The question was which of 9 films that contain aluminium has an ionisation energy of 5.067 eV, within 0.060 eV. The ionisation energy was calculated with LDA in VASP, for one candidate at a time.

The table below gives the band gap for each candidate, as obtained in earlier calculations.

```
candidate	crystal structure	film	band gap (eV)
AlGa2P3(11-20)	P3m1	3.8 Å	1.831
Al5AsP4(11-20)	R3m	3.9 Å	2.097
AlGaO3(001)	C2/m	22.0 Å	1.669
AlAs(110)	zinc blende	6.1 Å	0.254
Al3GaO6(0001)	–	9 Å, Ga at the surface	3.897
Al3GaAsP3(11-20)	R3m	3.9 Å	1.960
NaAlSi(100)	P4/nmm	4.1 Å	0.290
Al3BAs4(11-20)	R3m	3.8 Å	1.490
Al5InSb6(10-10)	P31m	13.1 Å	0.878
```

For films that contain aluminium, a larger band gap has been found in earlier results to go mostly with a higher ionisation energy. The choice was guided by this.

For Al5AsP4(11-20), the first candidate, the ionisation energy came out as 6.114 eV.

To bring the result down, Al5InSb6(10-10) was taken next, as its band gap of 0.878 eV is smaller. It gave 5.097 eV.

The target of 5.067 eV is met within the tolerance, so this crystal is the one that was sought.